This search looks for the biaxial strain in the (100) plane at which the in-plane stress of GaInSbP (Pmm2) hits -2.8 GPa to within 0.3 GPa, using PBEsol as implemented in VASP. Calculations can be done at -2.4, -1.2, +1.2 and +2.4 %, and at no other setting.

A first calculation at +1.2 % yields 1.4 GPa. Our last value was too high, and since more stretching needs more tensile stress, we know where to look next. The run at -1.2 % gives -1.5 GPa. A linear estimate from the last two runs points to about -2.3 %. We run at the closest available setting, -2.4 %, and get -2.9 GPa. The result lies within the tolerance, and we stop the search at this point.